Finding the share of As replaced by P at which ZrAs2 (Pnma) reaches a wanted lattice parameter b

At which share of As replaced by P does the lattice parameter b of ZrAs2 (Pnma) reach 3.5832 Å, within 0.0090 Å? We answer this with PBEsol calculations in VASP 6.6.1. Runs can be performed at 0, 37.5, 50, 87.5 and 100 %, but not at any intermediate setting.

The first calculation, at 37.5 %, yields 3.6000 Å. That is above the target. A second run, at 0 %, gives 3.6673 Å and shows the direction. By a linear estimate the target lies near 47 %. The nearest setting we can use is 50 %, which gives 3.5777 Å. The target is met at 50 %, with 3.5777 Å, after three runs.